### Screening crystals of space group Pm that contain phosphorus for a target minimum direct gap

Task: find which of 12 crystals of space group Pm that contain phosphorus has a minimum direct gap of 1.4 eV, within 0.1 eV. The minimum direct gap is calculated for one candidate at a time, with r2SCAN in VASP.

Earlier runs already give the volume per atom for all candidates. See the table.

```
candidate	volume per atom (Å³)
Al2GaInP4	21.6
AlGa2As2P	21.9
In4AsP3	26.4
AlGa2In3P6	22.9
AlIn5As5P	27.0
Al3BAs2P2	19.2
Al2Ga4As3P3	21.5
Ga4AsP3	20.8
In6As5P	28.0
AlInAsP	24.2
Na2AsPH8O10	9.8
Al4AsP3	21.1
```

For crystals of space group Pm that contain phosphorus, earlier results show a trend: those with a larger volume per atom mostly have a smaller minimum direct gap. The search uses this. First candidate: AlGa2In3P6. Its minimum direct gap is 1.6 eV. Too high. We choose AlInAsP, with a larger volume per atom of 24.2 Å³. It gives 1.5 eV. This is the crystal that was looked for. The search ends after two runs.